Calculations with TASK in GPAW are used to identify which of 10 crystals that contain tellurium reaches a band gap of 1.22 eV, within 0.09 eV, by taking the candidates one at a time. It should be kept in mind that the geometries come from a prior relaxation with r2SCAN+D3(BJ).

Each candidate's mean atomic mass, known beforehand, appears in the table that follows.

```
candidate  structure  mean atomic mass (u)
BeTe            R-3m                 68.31
ZnTe            R-3m                 96.49
Sb4Te4SeS       P2/m                110.85
BeTe           P-3m1                 68.31
HgTe          P3_221                164.09
Bi4Te4SeS       P2/m                145.74
Ga2TeSe       P6_3mc                 86.50
MgTe            R-3m                 75.95
ScSbTe2Se     P2_1/m                100.18
Zr2TeSeS2         Pm                 75.52
```

For crystals that contain tellurium, earlier results suggest that the mean atomic mass and the band gap tend to move in opposite directions: a higher mean atomic mass mostly comes with a smaller band gap. This guides the choice of candidates.

Taking BeTe (P-3m1) first, we obtain 2.94 eV.

That result is too high, so a crystal with a higher mean atomic mass comes next: ScSbTe2Se, whose mean atomic mass is 100.18 u. It gives 1.39 eV.

The linear estimate based on the two most recent results is a mean atomic mass of about 103.68 u. Sb4Te4SeS comes closest among the remaining crystals, at 110.85 u, and gives 0.59 eV.

The results gathered so far, read alongside the rule that steered the search, point to a mean atomic mass somewhere between 100.18 u and 110.85 u for the crystal we are looking for. None of the remaining candidates lies in that range, so the search stops here. Of all the crystals computed, ScSbTe2Se came nearest, at 1.39 eV.